# Screening crystals that contain scandium for a given effective electron mass

Question: which of 11 crystals that contain scandium reaches an effective electron mass of 0.424 mₑ, within 0.030 mₑ? Candidates are taken one by one and calculated with PBE in CP2K.

Here are the band gaps of all candidates, taken from earlier calculations.

```
candidate,structure,band gap (eV)
ScSbO4,Cmmm,1.183
LuScAlBiO6,R3,2.490
NaLiSc4Au2O8,P-1,2.480
ScGaInN3,P3m1,1.384
La2YScO6,Pm,3.462
La4Lu2ScAlO12,Cm,3.480
Sc2GaN3,Immm,0.889
Sc4AlInN6,C2,1.075
Sc4InN5,Immm,0.604
ScAl2N3,P6_3mc,3.213
Sc2GaN3,Cm,1.733
```

Earlier results for crystals that contain scandium show that those with a larger band gap mostly have a larger effective electron mass. This guides the choice of the next candidate.

For La2YScO6, the first candidate, the result is 0.643 mₑ. Above the target. Next is ScAl2N3, with a band gap of 3.213 eV, which is smaller. The calculation gives 0.903 mₑ. Against expectation, the result for ScAl2N3 is further off. So more than the band gap matters, and we keep searching. Since the value lies above the target, we take NaLiSc4Au2O8, whose band gap is smaller at 2.480 eV. Its result is 0.850 mₑ. The result is too high. We move to a crystal with a smaller band gap, Sc2GaN3 (Cm) (1.733 eV), which gives 0.715 mₑ. Too high, so a smaller band gap is wanted next. Sc4AlInN6, with 1.075 eV, gives 0.414 mₑ. Since this lies within the tolerance, the search ends with this crystal.